**Screening crystals that contain iron for a chosen volume per atom**

The task: find which of 13 crystals that contain iron reaches a volume per atom of 13.906 Å³, within 0.200 Å³, calculating one candidate at a time with MACE-MPA-0 in MACE. The table lists the known mean atomic mass of every candidate.

```
candidate          mean atomic mass (u)
FeNi2Pt (Pm)                      92.08
FeCoNi (P2/m)                     57.82
Fe2Pt (R32)                      102.26
FeCoB2 (Imma)                     34.10
Fe2PtSi (F-43m)                   83.71
MnFe4Pd2Pt (Pmmm)                 85.78
TiVFe2 (P4/mmm)                   52.62
FePt3 (C2/m)                     160.27
Fe2NiB3 (Cmcm)                    33.80
FeCo2Ni2 (I4/mmm)                 58.22
Fe2CoNi2 (I4/mmm)                 57.60
Fe5Cu3 (I4/mmm)                   58.73
FeNiRu2 (C2/m)                    79.17
```

The choice is guided by earlier results for crystals that contain iron: where the mean atomic mass is higher, the volume per atom is mostly larger as well. The search starts with Fe2CoNi2: 11.533 Å³. Too low. Moving to a higher mean atomic mass, the next candidate is Fe2Pt (102.26 u), which yields 13.578 Å³. That is too low, so a crystal with a higher mean atomic mass comes next: FePt3, with 160.27 u. It gives 14.969 Å³. The results so far and the rule that guided the search place the wanted mean atomic mass between 102.26 u and 160.27 u, but no untried candidate falls in that range. The closest result, after three runs, was that of Fe2Pt, at 13.578 Å³.